The question addressed here is at which strain along [111] under uniaxial stress the transverse strain of Ni3Si (Cu3Au type) reaches 0.32 %, within 0.04 %, and calculations with the unnamed code at the PBEsol level are used to answer it. In practice this question can only be addressed at -1.6, -0.8, +0.8 and +1.6 %, since these are the only settings at which runs are possible.

The search begins at -0.8 %, where the result is 0.20 %.

The result so far was too low, and since a crystal that is stretched in one direction usually shrinks across it, the next run used -1.6 %, which gave 0.41 %. No available setting satisfies the target of 0.32 %. The results for the adjacent settings -1.6 % and -0.8 % lie on either side of it without coming within the tolerance, and the nearer of them, -1.6 %, gives 0.41 %. Interpolating linearly between the two suggests that the target would be reached at about -1.26 %.